# Thickness of a film with (001) faces and the density of states near the Fermi level of W2MoSi6 (Immm)

The aim was to find the thickness of a film with (001) faces at which the density of states near the Fermi level of W2MoSi6 (Immm) reached 0.52 states/eV per atom, within 0.03 states/eV per atom. Each run was a PBE calculation in VASP 6.6.1. The calculations could be set up only at the following settings: 4.8, 9.7, 14.5 and 19.4 Å.

The first calculation was done at 4.8 Å and gave 0.89 states/eV per atom.

The value from the first run, made at the edge of the available settings, was too high. This left settings on one side only. 9.7 Å came next and gave 0.51 states/eV per atom. That value was close enough to 0.52 states/eV per atom, and the search stopped there, having taken two runs.